### Maximum zone-centre phonon frequency without LO shift of MgO (wurtzite) as a function of strain along [1-100] under uniaxial stress

The question is what strain along [1-100] under uniaxial stress brings the maximum zone-centre phonon frequency without LO shift of MgO (wurtzite) to 528.0 cm⁻¹, give or take 0.4 cm⁻¹. It is settled by PBEsol calculations in VASP 6.6.1. Runs are possible only at -2.4, -1.6, -0.8 and 0 %.

First run at 0 %: the result is 525.9 cm⁻¹.

The first run used the setting at one end of the range, and its value was too low. Only settings on one side remain, so −1.6 % is next. It gives 531.0 cm⁻¹.

On a linear estimate the target lies at about −0.66 %. The nearest setting that can be used is −0.8 %. It gives 528.2 cm⁻¹.

This lies close enough to the target of 528.0 cm⁻¹, and the search stops after three runs.